Here we search for the pressure that gives LaTi2SbO6 (Cm) a volume per atom of 11.2 Å³, within 0.1 Å³. Each run is a calculation with PBEsol in GPAW. For this question, the runs are limited to 0, 4, 8 and 16 GPa. Other settings cannot be computed here.

For a start, we try 8 GPa, which gives 11.6 Å³. The value so far is too high. Since pressure lowers the volume per atom, the next run uses 16 GPa, and it gives 11.2 Å³. This falls within the tolerance, so the search is finished.